We looked for the pressure at which the change in volume per atom of Fe2NiSi (F-43m) comes to -2.2 %, give or take 0.3 %. All runs were done with PBEsol in GPAW. Runs exist for 5, 10, 15 and 20 GPa and for no other settings.

We start at 10 GPa, which gives -4.1 %.

This is too low. A single run can't tell us which way to move, so the next run is at 5 GPa, giving -2.2 %.

This is close enough to the target of -2.2 %, and the search ends after two runs.